# Finding the strain along [11-20] under uniaxial stress that gives VSiC2 (P3m1) a wanted transverse strain

For VSiC2 (P3m1) I look for the strain along [11-20] under uniaxial stress that brings the transverse strain to -0.13 % within 0.02 %. The runs are r2SCAN calculations done in the unnamed plane-wave code. The available settings are limited to -1, -0.5, +0.5 and +1 %. No other settings can be run.

At +1 % the result is -0.24 %. Because a crystal that is stretched in one direction usually shrinks across it, a value that is too low tells me which side to search. I choose +0.5 % and obtain -0.12 %. This is within the tolerance, so I stop here.